Here's the question. At what pressure does the mean nearest-neighbour distance of CoNi4Cu5 (P-6m2) reach 2.48 Å, within 0.01 Å? We answer it with PET-OMat-S calculations in UPET 0.3.1. Runs are possible at 0, 5, 10 and 20 GPa. That's the full list.

The first run is at 0 GPa, and it gives 2.50 Å. Our value is too high. Because pressure usually brings the atoms closer together, the next step is 10 GPa. It gives 2.46 Å.

A linear estimate from the last two runs says about 5.0 GPa. Closest available is 5 GPa. It gives 2.48 Å. That is close enough to 2.48 Å. The search is done after three runs.

The table below lists every run so far, in order.

| pressure (GPa) | mean nearest-neighbour distance (Å) |
|---|---|
| 0 | 2.50 |
| 10 | 2.46 |
| 5 | 2.48 |